# Choosing the thickness of a film with (100) faces for BaHCl (P4/nmm) to reach a set electron affinity

The question here is at which thickness of a film with (100) faces the electron affinity of BaHCl (P4/nmm) reaches 1.281 eV, within 0.002 eV. We answer it with PBE+D3 calculations in ABINIT 10.8.3. Before these calculations, all structures were relaxed with PBE. Only the settings 4.4, 6.6, 8.8 and 11.1 Å were available for the runs.

Starting at 11.1 Å, we obtain 1.276 eV. Since the value from the first run is too low and that run already used the end of the range, every remaining candidate lies on one side. The next candidate, 8.8 Å, gives 1.282 eV. The result is close enough to the target of 1.281 eV, and the search stops after two runs.